Minimum direct gap of K3SbS4 (I-43m) as a function of thickness of a film with (001) faces

At what thickness of a film with (001) faces does the minimum direct gap of K3SbS4 (I-43m) reach 2.26 eV, within 0.01 eV? Calculations with PBEsol in VASP are used to answer this. The available settings are limited to 7.7, 11.5, 15.3 and 19.2 Å.

At 15.3 Å, the first run yields 2.13 eV.

This is too low, and one run does not show in which direction to go, so a second run is made at 7.7 Å. It gives 2.26 eV.

This meets the target of 2.26 eV within the tolerance, and no further runs are needed.